## Finding the strain along [100] under uniaxial stress that gives MnFe2O4 (spinel) a target volume per atom

Here we search for the strain along [100] under uniaxial stress that brings the volume per atom of MnFe2O4 (spinel) to 10.745 Å³ within 0.010 Å³, using PBE in VASP. Keep in mind that runs are possible only at -4.5, -3, -1.5 and 0 %.

The starting run at 0 % comes out at 10.772 Å³. The value so far is too high. Since stretching a crystal usually gives it more volume, the next run uses -1.5 %, which gives 10.719 Å³. No available setting meets the target. The neighbouring settings -1.5 % and 0 % bracket 10.745 Å³, yet neither result is within the tolerance. We keep -1.5 % as the closest, with 10.719 Å³, and note that a straight line between the two results crosses 10.745 Å³ at about -0.8 %.